Which of the films that contain chromium has the wanted ionisation energy

The task is to find, among 8 films that contain chromium, one with an ionisation energy of 4.608 eV, within 0.050 eV. Candidates are calculated one by one with PBEsol in VASP 6.6.1.

The table lists the mean nearest-neighbour distance of each candidate from earlier calculations.

| candidate | crystal structure | film | mean nearest-neighbour distance (Å) |
|---|---|---|---|
| CrCdSe2(11-20) | R3m | 4.2 Å | 2.48 |
| NaCrS2(11-20) | R-3m | 7.1 Å | 2.41 |
| LiCrPBr(11-20) | P3m1 | 7.0 Å | 2.34 |
| TaCrO4(010) | Cmmm | 6.6 Å | 1.92 |
| CrAgTeSe(11-20) | R3m | 4.3 Å | 2.43 |
| CrAgS2(11-20) | R3m | 6.9 Å | 2.31 |
| NbCrO4(100) | I-4m2 | 3.9 Å | 1.88 |
| CrO2(001) | P4_2/mnm | 5.8 Å | 1.75 |

Among films that contain chromium, those with a larger mean nearest-neighbour distance mostly have a lower ionisation energy. We use this trend to choose the next candidate.

First comes NaCrS2(11-20). The calculated ionisation energy is 3.966 eV. Too low. Next comes CrAgS2(11-20), whose mean nearest-neighbour distance is smaller at 2.31 Å. Its result is 4.812 eV. By a linear estimate, the target corresponds to a mean nearest-neighbour distance of about 2.33 Å. Among those left, LiCrPBr(11-20) (2.34 Å) is closest. The calculation gives 4.620 eV. This crystal meets the target. No further candidates are needed.